To find a crystal among 13 crystals of space group P-43m whose electronic permittivity equals 5.7 within 0.2, we calculated the electronic permittivity candidate by candidate using PBEsol in VASP 6.6.1. The table below lists the minimum direct gap of each candidate, as known from earlier calculations.

| candidate | minimum direct gap (eV) |
|---|---|
| Mg3ZnTe4 | 1.8 |
| Na3LiCl4 | 4.9 |
| TaCu3Te4 | 1.6 |
| Mg4HfN4 | 2.7 |
| LiAlH4 | 5.1 |
| NbCu3S4 | 2.1 |
| LuSc3N4 | 2.3 |
| Hf3SnO8 | 4.0 |
| GaAl3N4 | 3.3 |
| Mg3ZnS4 | 2.9 |
| Al3BN4 | 3.2 |
| Mg3ZnSe4 | 2.1 |
| Ge3C5 | 1.6 |

Earlier results for crystals of space group P-43m show that those with a larger minimum direct gap mostly have a lower electronic permittivity, and this trend guided the choice among the candidates.

For the first candidate, TaCu3Te4, we obtain an electronic permittivity of 10.0.

As the value lies above the target, the search continued with Hf3SnO8, which has a larger minimum direct gap of 4.0 eV and gives 5.1.

Going by a linear estimate through the last two results, the target lies at a minimum direct gap near 3.7 eV. Among the remaining crystals, GaAl3N4 is closest with 3.3 eV, and it gives 4.9.

The result for GaAl3N4 did not follow the expected trend and moved away from the target, a reminder that the minimum direct gap is not all that matters. The search went on from there. As the value lies below the target, the search continued with Mg3ZnS4, which has a smaller minimum direct gap of 2.9 eV and gives 4.6.

Unexpectedly in light of the rule of thumb, Mg3ZnS4 brings the value further from the target, implying that more than the minimum direct gap is involved. We then continued the search. As the value lies below the target, the search continued with LuSc3N4, which has a smaller minimum direct gap of 2.3 eV and gives 6.7.

A straight line through the last two results puts the target at a minimum direct gap of about 2.6 eV. Of those left, Mg4HfN4 comes nearest (2.7 eV), and it gives 5.6.

This crystal is therefore the one sought, and the search ended after six runs.